**Tuning the volume per atom of PtSi (Pnma) by share of Pt replaced by Pd**

This search looks for the share of Pt replaced by Pd that gives PtSi (Pnma) a volume per atom of 14.621 Å³, within 0.010 Å³. All runs use HISS in the unnamed code. The available settings are 0, 25, 50, 75 and 100 %. No others can be run.

The search starts at 75 %, which gives 14.552 Å³.

Below target. With one point the trend is unknown, so 50 % is tried next. Result: 14.616 Å³. The value is within the tolerance. The target was 14.621 Å³. Runs made: two runs.